Here the question is which of 9 crystals that contain iridium reaches a density of states near the Fermi level of 0.71 states/eV per atom, give or take 0.02 states/eV per atom. The density of states near the Fermi level is computed for one candidate at a time, with HISS in the unnamed plane-wave code.

Each candidate is listed with its mean atomic mass, which is known beforehand.

```
candidate	structure	mean atomic mass (u)
Ti5Ir3	P4/mmm	102.00
Al7Ir	Cmmm	47.64
Al2CoIr	Heusler	76.28
Ni2Ir7	P-31m	162.55
TiIr3	Cu3Au type	156.13
Al2PtIr	Heusler	110.32
IrRu3	P6_3/mmc	123.86
Cu2Ir	CdI2 type	106.44
IrO2	rutile	74.74
```

The choice is guided by earlier results for crystals that contain iridium, in which a higher mean atomic mass mostly goes with a higher density of states near the Fermi level.

1. Al2PtIr is the first candidate. Its result is 0.49 states/eV per atom.
2. The result lies below the target, so we pick TiIr3, whose mean atomic mass of 156.13 u is higher. Its result is 0.41 states/eV per atom.
3. With TiIr3, the result moved the wrong way. The rule of thumb is only a rough guide, and the mean atomic mass is not all that matters. We carry on. Since the result is below the target, the next candidate should have a higher mean atomic mass. We choose Ni2Ir7 (162.55 u), which gives 0.71 states/eV per atom.

This crystal therefore meets the target of 0.71 states/eV per atom, and the search is complete.